AuPdSn8 (C222): adjusting biaxial strain in the (010) plane to reach a target in-plane stress

The aim is to find the biaxial strain in the (010) plane at which AuPdSn8 (C222) has an in-plane stress of 0.792 GPa, to within 0.100 GPa. The runs use rSCAN in VASP. The settings available for the runs are -1.6, -0.8, +0.8 and +1.6 %, and no others.

We start at −0.8 % and get −0.685 GPa. The value so far is too low. Since more stretching needs more tensile stress, we move to +1.6 %, which gives 1.550 GPa. A linear estimate based on the last two runs gives +0.79 %. Next is +0.8 %, the closest available setting, with a result of 0.762 GPa. That is within the tolerance, and the search ends after three runs.